### Looking through crystals of three elements for a crystal of the right band gap

Out of 16 crystals of three elements, which one has a band gap of 1.715 eV, to within 0.200 eV? I calculated the candidates one by one with HSE06 in VASP. The atomic positions and cell shapes were taken from a prior LDA relaxation. For each candidate, the known mean atomic mass is given in the following table.

| candidate | mean atomic mass (u) |
|---|---|
| Al4AsP3 (P-43m) | 34.5 |
| Hf5GeN8 (Pm) | 76.9 |
| NaBSe2 (P3m1) | 47.9 |
| PbTiO3 (cubic perovskite) | 60.6 |
| SnPbSe2 (Pmm2) | 121.0 |
| Pd2As3P (P1) | 78.1 |
| Si3SnO8 (Cmmm) | 27.6 |
| InAlSb2 (F-43m) | 96.3 |
| GaInN2 (P3m1) | 53.1 |
| GePbO4 (Pmn2_1) | 57.3 |
| AlTlSe2 (I4/mcm) | 97.3 |
| Ge3Sn3N8 (Pm) | 49.0 |
| HfSi2O6 (C222) | 36.7 |
| Al5InSb6 (P31m) | 81.7 |
| LiBTe2 (P3m1) | 68.2 |
| Hf3TiO8 (Pmm2) | 59.3 |

Earlier results show that, for crystals of three elements, those with a higher mean atomic mass mostly have a smaller band gap. The choice of candidates follows this. The first candidate is Al4AsP3, with a band gap of 1.940 eV. This is too high. Going to a higher mean atomic mass leads to HfSi2O6, at 36.7 u, which gives 6.699 eV. The result for HfSi2O6 moved away from the target, against the rule of thumb, so the mean atomic mass is not the only thing that matters here. Since the result is too high, I moved to a crystal with a higher mean atomic mass, namely AlTlSe2 (97.3 u), which gives 0.801 eV. The linear estimate from the last two results is a mean atomic mass of roughly 87.9 u. Al5InSb6, with 81.7 u, is the closest of those left, and its result is 1.581 eV. With this result the crystal counts as a match for 1.715 eV, and no further candidates need to be checked.